**On the strain along [11-20] under uniaxial stress at which MnBi2Te4 (R-3m) attains a set mean nearest-neighbour distance**

Sought: the strain along [11-20] under uniaxial stress at which the mean nearest-neighbour distance of MnBi2Te4 (R-3m) reaches 2.953 Å, within 0.002 Å. This is answered by calculations with PBE+D3(BJ) in VASP. Calculations are possible at -4.5, -3, -1.5 and 0 % and at no other setting.

A first run at -4.5 % gives 2.945 Å.

The value so far is too low. Since stretching a crystal usually moves its atoms apart, -3 % was run next. It gave 2.954 Å. The target of 2.953 Å is met within the tolerance. The search is complete after two runs.